# Which of the crystals that contain barium has the wanted volume per atom: work so far

Using MS2 in VASP 6.6.1, we calculate the volume per atom of 13 crystals that contain barium one at a time until we find one at 43.06 Å³, within 0.60 Å³.

Below is the mean atomic mass of each candidate, which is available before any of the new calculations.

| candidate | mean atomic mass (u) |
|---|---|
| Ba2ZrHfO6 (Fm-3m) | 64.04 |
| BaTe (rock salt) | 132.47 |
| BaTiO3 (Amm2) | 46.64 |
| Ba2ZrPbO6 (I4/m) | 66.91 |
| Ba2PbBiO6 (C2/m) | 78.68 |
| BaSr2Ru3O9 (Cmmm) | 50.65 |
| Ba2NbRuO6 (P4/mmm) | 56.46 |
| BaPbO3 (Imma) | 78.51 |
| BaWO3 (cubic perovskite) | 73.83 |
| BaFeO3 (cubic perovskite) | 48.23 |
| BaPbO3 (cubic perovskite) | 78.51 |
| BaTiO3 (cubic perovskite) | 46.64 |
| BaLiAs (P6_3/mmc) | 73.06 |

Earlier results for crystals that contain barium show that those with a higher mean atomic mass mostly have a larger volume per atom. We use this to guide the choice of candidates.

Our first calculation was for BaWO3. Its volume per atom is 13.13 Å³.

That is too low, so the next candidate should have a higher mean atomic mass. We chose BaTe, whose mean atomic mass is 132.47 u, and it gives 43.45 Å³.

The result lies close enough to 43.06 Å³, which makes this crystal the one we wanted. The search ended after two runs.